This entry records the search for the share of Al replaced by Ga at which the band gap of BaAl2O4 (P6_322) reaches 7.134 eV, within 0.020 eV. Each run is an M08-SO calculation performed in VASP 6.6.1. All structures used here were previously relaxed with HSE06. Calculations are available only at the following settings: 0, 25, 50, 75 and 100 %.

The initial setting is 25 %, and the corresponding result is 7.316 eV.

As the result exceeds the target and the direction of change is not yet known, a further run follows at 0 %, giving 7.405 eV.

A linear estimate based on the last two results places the target near 76 %. The closest setting that can be used is 75 %, and it yields 7.134 eV.

The deviation from the target is within the tolerance, and the search stops here.